The task is to identify which of 14 crystals that contain rubidium reaches a minimum direct gap of 3.796 eV within 0.100 eV. Calculations with PBE in VASP treat one candidate at a time. The candidates and their known mean atomic mass are listed in the table below.

```
candidate       structure  mean atomic mass (u)
RbAgSe       half-Heusler                    91
RbKAl2Ge2O8            P3                    32
Rb2Sn2O3             R-3m                    65
RbAuSe               Cmcm                   120
Rb2TeBr6            Fm-3m                    86
Rb4AgCl5             Immm                    63
Rb2BrF             P4/mbm                    67
RbLuO2               R-3m                    73
CsRbPtCl6           F-43m                    70
RbAu2Br3             Cmcm                   120
RbScZnN2            P-4m2                    45
Rb2SrSnIBr5          Pmmm                    90
CsRbClF              P4mm                    68
Rb2ZrF6             P-3m1                    42
```

For crystals that contain rubidium, earlier results indicate that the mean atomic mass and the minimum direct gap mostly move in opposite directions: a higher mean atomic mass tends to accompany a smaller value of minimum direct gap. The choice of candidates follows this. The first candidate is RbScZnN2, with a minimum direct gap of 1.860 eV. This result is too low, so the next candidate has a lower mean atomic mass: RbKAl2Ge2O8, with 32 u. It gives 3.811 eV. This crystal fulfils the condition, which concludes the search.